We look for the biaxial strain in the (110) plane that brings the mean nearest-neighbour distance of ZnTe (zinc blende) to 2.5782 Å within 0.0010 Å, using PBEsol+D3(BJ) in GPAW. Runs are possible at -1.5, -1, -0.5 and 0 %, and at no other setting.

A first run at 0 % returns 2.5917 Å. The current result is too high. We use the fact that stretching a crystal usually moves its atoms apart and choose −1 % as the next setting. This run gives 2.5777 Å. The result meets the target 2.5782 Å within the tolerance, and we stop here after two runs. Interpolating between the runs, exactly 2.5782 Å would occur at about −0.964 %.